At which biaxial strain in the (001) plane does LaAlO3 (cubic perovskite) attain a volume per atom of 10.95 Å³, within 0.03 Å³? The question was addressed by a series of PBE calculations in Quantum ESPRESSO 7.5. The runs are restricted to the settings -2, -1, 0, +1 and +2 %.

The first setting tested was +2 %, giving 11.36 Å³.

It is known that stretching a crystal usually gives it more volume. Because the current value is too high, +1 % was chosen next, and it yielded 11.22 Å³.

A straight line through the last two runs reaches the target at about -0.9 %. The nearest available setting, -1 %, gave 10.94 Å³.

This lies within the tolerance, and the search was completed.

A complete list of the runs, in the order in which they were performed, is given in the table below.

```
strain (%)	volume per atom (Å³)
2	11.36
1	11.22
-1	10.94
```